Crystals that contain hafnium: looking for a chosen minimum direct gap

Among 11 crystals that contain hafnium, we want one whose minimum direct gap comes to 0.47 eV, within 0.10 eV. Calculations run one candidate at a time with LDA in SIESTA 5.4.2.

Earlier calculations give the mean nearest-neighbour distance of each candidate, listed below.

| candidate | structure | mean nearest-neighbour distance (Å) |
|---|---|---|
| Ba2ZrHfO6 | Fm-3m | 2.23 |
| HfTiPb2O6 | P4/mmm | 2.12 |
| Hf2SnPbO6 | P4/mmm | 2.20 |
| ZrHfO4 | R-3m | 2.16 |
| HfPtSe2S2 | P2/m | 2.47 |
| HfSnO4 | Cmmm | 2.06 |
| CaHfN2 | R-3m | 2.27 |
| HfMnIrGe | F-43m | 2.64 |
| ZrHfO4 | I4_1/a | 2.05 |
| Zr3Hf2O10 | R-3m | 2.16 |
| BaHfN2 | R3m | 2.11 |

Earlier results for crystals that contain hafnium show that those with a larger mean nearest-neighbour distance mostly have a smaller minimum direct gap, which helps choose where to look next.

The search begins with HfTiPb2O6. Its minimum direct gap is 1.60 eV. The result is too high, so the next mean nearest-neighbour distance should be larger. Ba2ZrHfO6 has 2.23 Å. It gives 3.25 eV. The step to Ba2ZrHfO6 went against expectations and away from the target. The mean nearest-neighbour distance alone does not decide the outcome, and we continue from here. Being too high, this points towards a larger mean nearest-neighbour distance. The candidate HfMnIrGe, with a mean nearest-neighbour distance of 2.64 Å, gives 0.15 eV. That is too low, so a crystal with a smaller mean nearest-neighbour distance is next: HfPtSe2S2, whose mean nearest-neighbour distance is 2.47 Å. It gives 0.52 eV. That matches the target of 0.47 eV, and the search ends after four runs.